# A crystal with a chosen effective hole mass among crystals that contain phosphorus

This entry searches 12 crystals that contain phosphorus for an effective hole mass of 0.247 mₑ within 0.010 mₑ, calculating one candidate at a time by r2SCAN in VASP 6.6.1.

For each candidate, the table gives its band gap from earlier calculations.

| candidate | structure | band gap (eV) |
|---|---|---|
| AlIn3BP5 | Cm | 0.7 |
| Al3AsP2 | I-4m2 | 1.8 |
| In8As5P3 | Amm2 | 0.4 |
| Al3Ga5P4N4 | P1 | 0.8 |
| In3AsP2 | Pmn2_1 | 0.6 |
| Al3InSb2P2 | R3m | 0.9 |
| GaIn2AsP2 | Cm | 0.8 |
| Al4AsP3 | Pm | 2.1 |
| Ca2SiSnP4 | I-4 | 1.7 |
| AlB2As2P | P3m1 | 1.0 |
| Mg3AsP | Cmme | 0.9 |
| AlGaIn3As3P2 | Cm | 0.9 |

I choose candidates with the help of earlier results for crystals that contain phosphorus: in these, the band gap and the effective hole mass mostly rise together, so a larger band gap points to a larger effective hole mass.

GaIn2AsP2 comes first and gives 0.144 mₑ.

To bring the value up I take AlB2As2P, whose band gap of 1.0 eV is larger. It yields 0.299 mₑ.

Too high. I therefore pick Al3InSb2P2, whose band gap is smaller at 0.9 eV, and obtain 0.248 mₑ.

The search is complete after three runs, since this is the crystal sought.